For Al2Ga2P3N (Pm), the shear strain between [010] and [001] is sought at which the mean nearest-neighbour distance equals 2.165 Å to within 0.001 Å. The calculations use PBE in VASP 6.6.1. Calculations are possible at 0, +1.5, +3 and +4.5 % and at no other settings.

A first run is made at 0 %. It gives 2.169 Å. The first value, obtained at the extreme setting, exceeds the target. Only one side is left open, and the next run, with +3 %, gives 2.159 Å. Drawing a straight line through the last two results places the target at about +1.2 %. The run is made at +1.5 %, the nearest setting, and gives 2.165 Å. The result lies within the tolerance of the target value, so the search is complete after three runs.